The task: find one of 11 crystals of space group P3m1 whose elastic constant C33 is 114.04 GPa, within 5.00 GPa. We calculate candidates one by one with WC in SIESTA 5.4.2. For each candidate, earlier calculations provide the mean nearest-neighbour distance. We list these values below.

| candidate | mean nearest-neighbour distance (Å) |
|---|---|
| Zn3CdS4 | 2.3384 |
| Mg2HgTe2Se | 2.7258 |
| Al2SbAs | 2.5332 |
| MgHgSe2 | 2.6244 |
| In2AsP | 2.5838 |
| CsHfTlF6 | 2.1987 |
| Ga2AsP | 2.3981 |
| CuAuI2 | 2.6516 |
| B2SbAs | 2.1400 |
| ZnSnTeSe | 2.6382 |
| Ga2SbAs | 2.5265 |

The choice follows a trend from earlier results for crystals of space group P3m1: a larger mean nearest-neighbour distance mostly comes with a lower elastic constant C33. The search begins with B2SbAs, at an elastic constant C33 of 299.84 GPa. Too high. MgHgSe2 has a larger mean nearest-neighbour distance, 2.6244 Å. Its result is 68.96 GPa. A straight line through the two latest results points to a mean nearest-neighbour distance near 2.5298 Å. The remaining candidate closest to this is Ga2SbAs (2.5265 Å). The calculation yields 125.66 GPa. We draw a straight line through the last two points. It predicts the target near a mean nearest-neighbour distance of 2.5466 Å. The closest remaining candidate is Al2SbAs (2.5332 Å). Its result is 125.46 GPa. The result lies above the target. The next candidate needs a larger mean nearest-neighbour distance. We take In2AsP (2.5838 Å) and get 117.44 GPa. This is the crystal we are looking for, so the search ends.